**Matching a wanted lattice parameter a within crystals of the Cu3Au type**

Which of 11 crystals of the Cu3Au type has a lattice parameter a of 4.41 Å, within 0.06 Å? Candidates are calculated one at a time, using SevenNet-l3i5 in SevenNet. Each candidate's mean atomic mass is listed below. No calculation is needed for it.

```
candidate  mean atomic mass (u)
GaPt3                       164
Fe3Pd                        68
HfCo3                        89
GaNi3                        61
CaPb3                       165
ZnCd3                       101
FeNi3                        58
La3Tl                       155
FePt3                       160
AlCo3                        51
GaPd3                        97
```

For crystals of the Cu3Au type, mean atomic mass and lattice parameter a tend to rise together. Earlier results show a higher mean atomic mass mostly paired with a larger lattice parameter a. This steers the choice. The search starts with AlCo3. The result is 3.57 Å. This undershoots. The search turns to ZnCd3, whose mean atomic mass is higher at 101 u. The result is 4.37 Å. This is the crystal sought. The search ends.